The aim is to find, among 13 crystals that contain platinum, a crystal whose Debye temperature is 255.4 K to within 3.0 K. The Debye temperature was computed with LDA in GPAW 26.7.0, one candidate at a time. For each candidate, the mean nearest-neighbour distance is already known from earlier calculations, as listed below.

```json
[
  {"candidate": "HfPtSi", "structure": "half-Heusler", "mean nearest-neighbour distance (Å)": 2.5988},
  {"candidate": "AlCuPt", "structure": "Imm2", "mean nearest-neighbour distance (Å)": 2.5861},
  {"candidate": "Al2Pt", "structure": "antifluorite", "mean nearest-neighbour distance (Å)": 2.5368},
  {"candidate": "ZrPtGe", "structure": "half-Heusler", "mean nearest-neighbour distance (Å)": 2.6331},
  {"candidate": "Li2Pt", "structure": "P6/mmm", "mean nearest-neighbour distance (Å)": 2.4594},
  {"candidate": "PtW", "structure": "Pmma", "mean nearest-neighbour distance (Å)": 2.7151},
  {"candidate": "YSc3Pt4Sb4", "structure": "P-43m", "mean nearest-neighbour distance (Å)": 2.7121},
  {"candidate": "ScPt", "structure": "CsCl type", "mean nearest-neighbour distance (Å)": 2.7973},
  {"candidate": "YPtSb", "structure": "half-Heusler", "mean nearest-neighbour distance (Å)": 2.8019},
  {"candidate": "Y3ScPt4Sb4", "structure": "P-43m", "mean nearest-neighbour distance (Å)": 2.7519},
  {"candidate": "HfPt", "structure": "CsCl type", "mean nearest-neighbour distance (Å)": 2.8287},
  {"candidate": "InPt3", "structure": "Cu3Au type", "mean nearest-neighbour distance (Å)": 2.8000},
  {"candidate": "ScPtSb", "structure": "half-Heusler", "mean nearest-neighbour distance (Å)": 2.7075}
]
```

For crystals that contain platinum, earlier results indicate that the Debye temperature is mostly lower where the mean nearest-neighbour distance is larger. The choice of candidates follows this trend.

A first calculation for HfPtSi gives 309.2 K. This is too high, so the next candidate should have a larger mean nearest-neighbour distance. We chose PtW, with a mean nearest-neighbour distance of 2.7151 Å, which gives 381.1 K. The rule of thumb fails for PtW, whose result lies further from the target. The mean nearest-neighbour distance alone does not determine the outcome, so we proceed with further candidates. Since the result is too high, we moved to a larger mean nearest-neighbour distance and calculated HfPt (2.8287 Å), obtaining 171.2 K. A linear estimate from the last two results places the target near a mean nearest-neighbour distance of 2.7831 Å. The closest remaining candidate is ScPt, at 2.7973 Å, which gives 255.0 K. This crystal therefore meets the requirement, and no further candidates need to be calculated.